Screening crystals that contain vanadium for a particular formation energy

One at a time, 11 crystals that contain vanadium are examined with PBE in SIESTA to find a crystal whose formation energy comes to -1.380 eV/atom, within 0.090 eV/atom.

The table below gives the known mean atomic mass of every candidate.

```
candidate	mean atomic mass (u)
HfVS4 (P-4m2)	60
Zr11VO24 (Pmm2)	40
NbV2N3 (P-62m)	39
V4Zn5 (I4/mmm)	59
Nb3VC2N2 (P-6m2)	48
VZnSO2 (P4/mmm)	36
TiV3O8 (Cm)	27
TiVWN3 (P3m1)	54
Zr3Hf2VN6 (P3m1)	64
HfVNi6 (P-6m2)	73
VPtSiGe (Pm)	87
```

In crystals that contain vanadium, as earlier calculations show, a higher mean atomic mass mostly coincides with a higher formation energy. The search takes this tendency as its guide.

Calculated first, VPtSiGe has a formation energy of -0.364 eV/atom.

The result exceeds the target, and the search turns to a lower mean atomic mass. The choice is HfVNi6, at 73 u, which yields -0.340 eV/atom.

The outcome for HfVNi6 runs against the rule of thumb and takes the value away from the target. Other factors besides the mean atomic mass must play a part, and the search continues. With the value above the target, TiVWN3 is chosen for its lower mean atomic mass of 54 u. Its result is -1.124 eV/atom.

Linear estimation gives a mean atomic mass of about 48 u for the target. Among the candidates left, Nb3VC2N2 lies nearest at 48 u, and its result is -0.813 eV/atom.

Despite its mean atomic mass, Nb3VC2N2 leaves the value further from the target than before. The guide is imperfect, and the search goes on from here. Since the value is too high, the next candidate should have a lower mean atomic mass. NbV2N3, with 39 u, gives -1.294 eV/atom.

This is the crystal the search was meant to find, and it took five runs to reach it.